To find the biaxial strain in the (0001) plane that gives AlGaPN (P3m1) a volume per atom of 15.44 Å³ within 0.03 Å³, I ran a series of PBE+D3(BJ) calculations with VASP 6.6.1. I could run the calculations only at the following settings: -0.8, 0, +0.8 and +1.6 %.

The first run, at 0 %, gave 15.24 Å³. The last result was too low, and because stretching a crystal usually gives it more volume, the following run used +1.6 %. It returned 15.62 Å³. A straight line through the last two runs reaches the target at about +0.84 %. The nearest available setting is +0.8 %, and it gave 15.43 Å³. With this value inside the tolerance, I ended the search, having made three runs.

For reference, every run mentioned in this article appears in the table below, in the sequence in which it was made.

```
strain (%)  volume per atom (Å³)
0                          15.24
1.6                        15.62
0.8                        15.43
```